The search looked for a mean nearest-neighbour distance of 2.273 Å, within 0.020 Å, among 11 crystals that contain carbon. Each candidate was calculated in turn in UPET 0.3.1 at the PET-OMat-S level. The following table gives the known mean atomic mass of each candidate.

| candidate | mean atomic mass (u) |
|---|---|
| Ti4MoCN4 (R3m) | 35.5 |
| VInC2 (P6_3mc) | 47.4 |
| Ti3W3C5 (Cm) | 68.7 |
| SiGeC (Imma) | 37.6 |
| Sn5C3 (Cm) | 78.7 |
| SiSn2C3 (Cm) | 50.3 |
| Si10GeSnC8 (P1) | 28.4 |
| HfSi5Ge3C3 (P3m1) | 47.7 |
| Ta2V3CN4 (Amm2) | 58.3 |
| Ni2BC (Amm2) | 35.1 |
| HfTiC2 (R-3m) | 62.6 |

In earlier results for crystals that contain carbon, those with a higher mean atomic mass tended to have a larger mean nearest-neighbour distance. Candidates were chosen with this in mind.

For the first candidate, SiSn2C3, the result was 1.894 Å. The result was too low, so a crystal with a higher mean atomic mass was taken next: Sn5C3, whose mean atomic mass is 78.7 u. It gave 2.298 Å. To bring the value down, Ti3W3C5 was calculated next, its mean atomic mass being 68.7 u and thus lower. The result was 2.082 Å. After three runs, the search ended without a match. The results so far and the rule that guided the search placed the mean atomic mass of the wanted crystal between 68.7 u and 78.7 u, but none of the untried candidates fell in that range. The closest result was that of Sn5C3, at 2.298 Å.